## Finding a crystal with a wanted mean nearest-neighbour distance among crystals of space group Pmm2

This part looks for a crystal among 8 crystals of space group Pmm2 whose mean nearest-neighbour distance is 2.628 Å, with a tolerance of 0.030 Å. Candidates are calculated one after the other with SevenNet-l3i5, using SevenNet 0.13.0.

Each candidate's mean atomic mass is known in advance and appears in the table below.

```
candidate,mean atomic mass (u)
Ca2TiSnO6,34.3
Ba2ZrTiSe6,88.8
Ta3SbO10,58.9
TaNb3Sb2As2,106.6
TiTaNbRu3,104.2
Ba2ZrTiO6,51.0
Si4Ge3Sn,56.1
Ba2ZrTiS6,60.6
```

For crystals of space group Pmm2, previous calculations suggest that a higher mean atomic mass usually goes together with a larger mean nearest-neighbour distance. The search made use of this trend.

The first candidate is Ba2ZrTiSe6, and its mean nearest-neighbour distance comes out as 2.724 Å. The value is too high. The next choice is therefore Ta3SbO10, which has a lower mean atomic mass of 58.9 u, and its result is 1.948 Å. The result lies below the target, so Ba2ZrTiS6 is tried next, as its mean atomic mass is higher (60.6 u). It gives 2.618 Å. This is within the tolerance of the target, so this crystal is the one that was looked for.